The aim here is to find the strain along [111] under uniaxial stress at which BaZrO3 (cubic perovskite) has a mean nearest-neighbour distance of 2.2508 Å to within 0.0005 Å. We address this with LDA in Quantum ESPRESSO. Runs are available at -2.4, -1.2, 0, +1.2 and +2.4 % and at no other settings.

At -2.4 %, the starting point, the result is 2.2353 Å. The value so far is too low. Since stretching a crystal usually moves its atoms apart, the next run moved to 0 %, which gave 2.2486 Å. The result moved toward the target without reaching it, so the next run goes further, to +1.2 %. It yields 2.2496 Å. Following a straight line through the two most recent runs, we expect the target around +2.6 %. At +2.4 %, the nearest available setting, we obtain 2.2508 Å. This is close enough to 2.2508 Å to satisfy the tolerance, and the search stops at this point.